Let's find the pressure at which the lattice parameter a of AlF3 (R-3c) hits 4.829 Å, within 0.020 Å. We use VASP with PBE for each run. The list of possible settings is short: 0, 2, 4, 6 and 8 GPa. Nothing outside that list can be run.

Starting at 2 GPa, we get 4.921 Å.
The result is too high. It helps to recall that pressure usually shortens the lattice parameters. Following that, we try 4 GPa, which gives 4.815 Å.
Close enough, so no further runs are needed.